Using r2SCAN in VASP 6.6.1, I compute the volume per atom of one candidate after another among 14 crystals that contain germanium until one is at 22.266 Å³ to within 0.700 Å³.

Known beforehand for all candidates: the mean atomic mass, as follows.

```
candidate	mean atomic mass (u)
SiGe7 (Pmm2)	67.1
ZrSi5Ge3C3 (P3m1)	40.5
GeSn2Pb (P-4m2)	129.3
BePt2Ge (Heusler)	118.0
VWGe4 (Pmc2_1)	87.6
SiGeSn2O8 (I-4)	38.8
VW2Si4Ge2 (C2/m)	75.1
Si11GeN16 (P1)	21.6
Si3Ge9Sn4 (P3m1)	75.8
MgGeSbAs (I2_12_12_1)	73.4
Ge3Sn2Pb4C3 (P3m1)	110.0
Ge2Sn2TeSe3 (Cm)	93.4
Si6GeSnO16 (C2/m)	25.7
HfGeSn2N4 (Cm)	68.1
```

Among crystals that contain germanium, a higher mean atomic mass has mostly gone with a larger volume per atom in earlier results, so I let that guide the choice.

The first candidate is Si11GeN16, and its volume per atom comes out as 10.584 Å³.

The result is below the target, so I picked MgGeSbAs, with a higher mean atomic mass of 73.4 u. Result: 27.853 Å³.

The last two results point, along a straight line, to a mean atomic mass near 56.6 u. I ran SiGe7, whose mean atomic mass is 67.1 u, and got 22.494 Å³.

This is within tolerance, so the search ends here after three runs.